### Determination of the strain along [001] under uniaxial stress that yields a prescribed transverse strain in SiGe2Sn (Pm)

Calculations with PET-OMAD-S in UPET 0.3.1 are used to find the strain along [001] under uniaxial stress for which SiGe2Sn (Pm) attains a transverse strain of 0.222 %, to within 0.050 %. The settings considered here are restricted to -2, -1, +1 and +2 %.

At +2 %, a value of -0.447 % is obtained. It is known that a crystal that is stretched in one direction usually shrinks across it. With the current value too low, the calculation was therefore repeated at +1 %, which yielded -0.234 %. From a straight line through the two most recent results, the target is expected at about -1.1 %. The run is made at -1 %, the nearest available setting, and gives 0.216 %. The target is thus reached within the tolerance, and the search was completed after three runs.